Which of 10 crystals that contain aluminium comes to a density of states near the Fermi level of 0.286 states/eV per atom, within 0.008 states/eV per atom? Calculations with r2SCAN+D4 in VASP, made one candidate at a time, answer this. Before these calculations, I relaxed the crystal structures with r2SCAN.

Below, each candidate is listed with its mean atomic mass, which is already known.

| candidate | structure | mean atomic mass (u) |
|---|---|---|
| Al3AsN2 | I-4m2 | 30.65 |
| SrAlSi | P-6m2 | 47.56 |
| AlGa2Sb3 | C2/m | 88.62 |
| Al3Ag2 | P-3m1 | 59.34 |
| AlCu3 | Pmmn | 54.41 |
| AlCu | WC type | 45.26 |
| AlCu | C2/m | 45.26 |
| AlCu | P-1 | 45.26 |
| Al3Cu2Ag | P2/m | 52.65 |
| Al2Au2C3 | R3m | 69.13 |

In earlier results for crystals that contain aluminium, those with a higher mean atomic mass mostly had a higher density of states near the Fermi level. I relied on this when choosing the next candidate.

I began with AlCu3, which gave 0.307 states/eV per atom.

The value was too high. Al3Cu2Ag has a lower mean atomic mass (52.65 u) and gave 0.292 states/eV per atom.

That places the crystal within the tolerance, and the search among the candidates ended there.